At which pressure does the volume per atom of Te (Pm-3m) reach 30.5 Å³, give or take 0.1 Å³? Calculations with PBEsol in CP2K 2026.2 can answer that. Only 0, 1.5, 3 and 4.5 GPa are available as settings for the runs.

To begin with, a run at 0 GPa gives 32.0 Å³.
The value so far is too high. Since pressure lowers the volume per atom, the next setting to try is 1.5 GPa, which gives 31.2 Å³.
A linear estimate from the last two runs points to about 2.8 GPa. The nearest setting we can use is 3 GPa, and it gives 30.5 Å³.
That is within the tolerance, so the search ends here after three runs.